We searched among 10 crystals of space group P3m1 for one with a volume per atom of 12.55 Å³, within 0.50 Å³, calculating the volume per atom with optB88-vdW in CP2K for one candidate at a time.

The mean atomic mass of each candidate is already known and is listed in the following table.

```json
[
  {"candidate": "ScAlN2", "mean atomic mass (u)": 25},
  {"candidate": "PtTeSe", "mean atomic mass (u)": 134},
  {"candidate": "Ti3Se5S", "mean atomic mass (u)": 63},
  {"candidate": "WMoTe2Se2", "mean atomic mass (u)": 115},
  {"candidate": "AlGa5SbAs5", "mean atomic mass (u)": 73},
  {"candidate": "Si4Ge3Sn", "mean atomic mass (u)": 56},
  {"candidate": "Al2InBP4", "mean atomic mass (u)": 38},
  {"candidate": "Pt3Se5S", "mean atomic mass (u)": 112},
  {"candidate": "YScAlN3", "mean atomic mass (u)": 34},
  {"candidate": "Ti3GeO8", "mean atomic mass (u)": 29}
]
```

Earlier results for crystals of space group P3m1 show that those with a higher mean atomic mass mostly also have a larger volume per atom, and this trend guided the choice among the candidates.

We began with AlGa5SbAs5, for which the calculation yields 25.09 Å³.

This is above the target, so we turned to a crystal with a lower mean atomic mass, namely ScAlN2 (25 u), which gives 12.45 Å³.

This crystal is therefore the one sought, and the search ended after two runs.